**Screening crystals that contain oxygen by volume per atom: a guide for beginners**

Here we search among 14 crystals that contain oxygen for a crystal with a volume per atom of 12.017 Å³, give or take 0.100 Å³. Each candidate is calculated separately with LDA in VASP 6.6.1. Before calculating anything, we collect the known mean atomic mass of every candidate in a table.

| candidate | structure | mean atomic mass (u) |
|---|---|---|
| Ba2HfPbO6 | P4/mmm | 75.6 |
| Li2FeNi3O8 | R-3m | 26.7 |
| NbWO4 | I-4m2 | 56.8 |
| Li3Ni2SbO6 | C2/m | 29.7 |
| Ti3SnO8 | C2/m | 32.5 |
| AlIn3O6 | R3 | 46.7 |
| HfTiO4 | P2_1/c | 48.4 |
| SrCa3Zn2W2O12 | P1 | 44.9 |
| LiHfTiBiO6 | R3 | 53.8 |
| AlCuO2 | P6_3/mmc | 30.6 |
| SrTi2PbO6 | Fm-3m | 48.7 |
| ScInO3 | R3c | 41.6 |
| ZnCuO2 | P-4m2 | 40.2 |
| TaO2 | P6_3/mmc | 71.0 |

Earlier work on crystals that contain oxygen shows a trend that helps here, since a higher mean atomic mass tends to come with a larger volume per atom. Following this trend, we can pick the next candidate more sensibly.

The first candidate is Ti3SnO8, and the calculation gives a volume per atom of 10.568 Å³. This is too low, so we next try a crystal with a higher mean atomic mass: AlIn3O6, whose mean atomic mass is 46.7 u. It gives 11.267 Å³. Estimate by straight line: mean atomic mass ≈ 61.9 u. Next NbWO4 (56.8 u): 10.914 Å³. The rule of thumb did not work for NbWO4, whose result lies further from the target. The mean atomic mass is evidently not the whole story, and we keep searching. Since the result is too low, the next candidate should have a higher mean atomic mass. TaO2, at 71.0 u, gives 12.039 Å³. The calculation for TaO2 gives 12.039 Å³, which meets the target of 12.017 Å³. The search took four runs.